**Setting the density of Si2GeN4 (Pm) by adjustment of pressure**

For Si2GeN4 (Pm), the pressure is varied until the calculated density equals 3.953 g/cm³ within 0.020 g/cm³. All runs use PBE in Quantum ESPRESSO. Only the following settings can be evaluated: 0, 5, 10 and 20 GPa.

A first calculation at 0 GPa yields 3.879 g/cm³. At this stage the result is too low. It is known that pressure raises the density. The search therefore moves to 10 GPa, where the value is 4.051 g/cm³.

Using a linear estimate from the last two runs, the target lies at about 4.3 GPa. The nearest available setting, 5 GPa, gives 3.967 g/cm³. This is within the tolerance of the target, and the search ends.